Control of band gap in Ge (diamond) by thickness of a hydrogen-capped film with (111) faces

At which thickness of a hydrogen-capped film with (111) faces does the band gap of Ge (diamond) reach 0.296 eV, within 0.010 eV? This is answered by calculations with LDA in GPAW. Only the settings 9.8, 13, 16.3 and 19.5 Å can be computed.

The first run, at 9.8 Å, gives 0.471 eV.

An extreme setting was used first, and the value it produced is above the target. Because no setting lies further out, the search proceeds inward to 16.3 Å, which gives 0.290 eV.

This is within the tolerance, so the search ends.